We search 10 crystals that contain phosphorus for a mean nearest-neighbour distance of 1.469 Å, within 0.030 Å. Candidates are calculated one by one with rev-vdW-DF2 in Quantum ESPRESSO. The mean atomic mass is already known for each candidate.

| candidate | mean atomic mass (u) |
|---|---|
| AsP5 (Cm) | 38.30 |
| PdP6H12O4 (C2/m) | 16.02 |
| PBr2 (P-1) | 63.59 |
| ReMoP2I2 (Pmc2_1) | 99.65 |
| W2SbP2 (P6_3/mmc) | 110.28 |
| SiP (R-3m) | 29.53 |
| TlSbPF (R3m) | 94.03 |
| PI5 (P4/nmm) | 110.91 |
| NbPC (R-3m) | 45.30 |
| Al2B2PN3 (P-6m2) | 18.57 |

Earlier results for crystals that contain phosphorus link the two properties: a higher mean atomic mass usually means a larger mean nearest-neighbour distance. We use this to choose.

The first candidate is Al2B2PN3. Its mean nearest-neighbour distance comes out as 1.859 Å. We need to come down, so we choose PdP6H12O4, whose mean atomic mass is lower, at 16.02 u. This gives 1.485 Å. The target was 1.469 Å, and this crystal meets it. We stop after two runs.